This part of the data set looks for a crystal among 13 crystals of the WC type whose maximum zone-centre phonon frequency without LO shift is 616.96 cm⁻¹, to within 10.00 cm⁻¹. Candidates are calculated one after the other with PBEsol in VASP.

Values of the volume per atom for all candidates, taken from earlier calculations, appear in the following table.

| candidate | volume per atom (Å³) |
|---|---|
| MoP | 14.143 |
| GaP | 17.047 |
| CuRu | 12.647 |
| TaP | 15.498 |
| YNb | 22.477 |
| AgSb | 22.084 |
| NiPd | 12.755 |
| WC | 10.318 |
| AlNi | 12.186 |
| MgRu | 14.969 |
| CuAg | 14.224 |
| AuRu | 15.156 |
| AgRu | 14.908 |

Earlier results for crystals of the WC type show that those with a larger volume per atom mostly have a lower maximum zone-centre phonon frequency without LO shift, and this guided the choice of candidates. A first calculation, for AgRu, returns 216.40 cm⁻¹. To bring the value up, the search turns to WC, which has a smaller volume per atom of 10.318 Å³. Its result is 620.45 cm⁻¹. That result matches the target of 616.96 cm⁻¹, so this crystal is the one that was sought.